Using the unnamed code with PBEsol, we search for the pressure at which the lattice parameter c of GaInCu2O4 (C2/m) equals 5.3962 Å within 0.0050 Å. Calculations are possible at 0, 2.5, 5 and 7.5 GPa, but not at any setting in between.

The first calculation is made at 0 GPa and gives 5.4718 Å.

The value so far is too high. Since pressure usually shortens the lattice parameters, the next setting should be 5 GPa, which gives 5.3971 Å. This result is close enough to the target, so no further runs are needed.